**Search for the biaxial strain in the (001) plane that gives ZrTi7N8 (C2/m) a target volume per atom**

The question is at which biaxial strain in the (001) plane the volume per atom of ZrTi7N8 (C2/m) reaches 9.259 Å³, within 0.010 Å³. Calculations with GFN1-xTB in tblite 0.8.0 answer it. No runs can be made at settings other than -1, -0.5, 0, +0.5 and +1 %.

The first run is made at 0 %. It gives 9.203 Å³. Status: the value is too low. Known relation: stretching a crystal usually gives it more volume. Next setting: +0.5 %. Result: 9.257 Å³. The target of 9.259 Å³ is met within the tolerance. The search stops here.